At which pressure does the mean nearest-neighbour distance of Ta2O5 (I4/mmm) reach 1.8939 Å, within 0.0020 Å? We answer this with PET-OMAD-S+D3(BJ) calculations in UPET 0.3.1. The choice of settings is limited to 0, 2.5, 5 and 10 GPa.

The first run, at 0 GPa, gives 1.9033 Å. It is known that pressure usually brings the atoms closer together. The value so far is too high, so the next run uses 2.5 GPa, with a result of 1.8932 Å. The value is close enough to the target, so the search ends after two runs.